We search 11 crystals that contain gallium for a band gap of 0.7 eV, allowing 0.1 eV. One candidate at a time is calculated with WC in Quantum ESPRESSO 7.5. Before these calculations, all structures were relaxed with a different method, PBEsol.

The mean atomic mass of each candidate is already known and is listed below.

```
candidate             mean atomic mass (u)
GaIn3Sb4 (Amm2)                        113
GaInSb2 (P-4m2)                        107
Ga3As2P (P3m1)                          65
NbGaNi2 (P4/mmm)                        70
Sc2Al2GaInN6 (Cm)                       34
MgGaInO4 (R3m)                          39
Na2GaH4ClO4 (P4/nmm)                    18
AlGa2As2P (I-4m2)                       58
GaIn2P3 (P3m1)                          65
LaSc5GaN7 (Cm)                          38
YSc3Ga3N7 (R3m)                         38
```

Earlier results for crystals that contain gallium show that those with a higher mean atomic mass mostly have a smaller band gap. This guides the choice of the next candidate.

The calculation for AlGa2As2P, the first candidate, gives 1.2 eV. This is too high, so the next candidate has a higher mean atomic mass: Ga3As2P, at 65 u. It gives 0.7 eV. This crystal is the one sought, and the search ends.